Search over pressure for a set change in volume per atom in TiTa2Co9 (P4/mmm)

For TiTa2Co9 (P4/mmm), the question is which pressure gives a change in volume per atom of -2.65 %, to within 0.10 %. It is answered with PBEsol calculations in VASP. Only the following settings can be calculated: 2.5, 5, 7.5 and 10 GPa.

A first run at 5 GPa yields -1.82 %. This lies above the target, and one point gives no direction. A second run at 7.5 GPa returns -2.66 %. This is within the tolerance, so the search ends. An exact value of -2.65 % would lie at roughly 7.47 GPa, interpolated between runs.